The task: find the pressure at which Ga2InP3 (R3) has a lattice parameter a of 6.7325 Å, give or take 0.0060 Å. Calculations with PBEsol, run in GPAW 26.7.0, will answer it. You cannot pick any value you like here. Runs are possible at 0, 1.5, 3 and 4.5 GPa, and at no other settings.

Starting at 0 GPa, the result is 6.8517 Å. So far the value is too high. Since pressure usually shortens the lattice parameters, the next setting should lie on the side this points to, so we try 1.5 GPa. It gives 6.8087 Å.

Using a straight line through the two latest results, the estimate is about 4.2 GPa. The closest setting we can use is 4.5 GPa, and it yields 6.7320 Å. We are now within the tolerance, which ends the search after three runs.